This entry identifies which of 12 single layers has an ionisation energy of 6.057 eV, within 0.100 eV. It calculates the ionisation energy for one candidate at a time with HSE06@PBE in GPAW. The geometries rest on a prior relaxation with PBE, a different method from the one used for the values.

Earlier calculations provide the band gap of every candidate. The table shows these values.

```
candidate     band gap (eV)
Pb2SO                   2.2
SiPS3                   2.2
PbCl2                   4.0
YCl3                    6.7
YBiI6                   3.9
Bi2Sb2Se3S3             1.1
Zn3Si2GeCl18            3.7
In2S3                   1.8
MoS3                    2.2
AlInCdTe4               0.8
SiGeSn2Se2S6            1.2
BiSbSeS2                1.1
```

The search relies on a trend from earlier results for single layers: where the band gap is larger, the ionisation energy is mostly higher as well.

A calculation for In2S3, the first candidate, gives an ionisation energy of 7.450 eV. The value is too high, so AlInCdTe4, with a smaller band gap of 0.8 eV, comes next and gives 4.890 eV. A linear estimate from the last two results places the target near a band gap of 1.3 eV. The closest candidate left is SiGeSn2Se2S6, at 1.2 eV, which yields 6.739 eV. Too high. A candidate with a smaller band gap follows, namely Bi2Sb2Se3S3 at 1.1 eV, and yields 6.093 eV. This crystal is the one the search looks for, so the search stops here.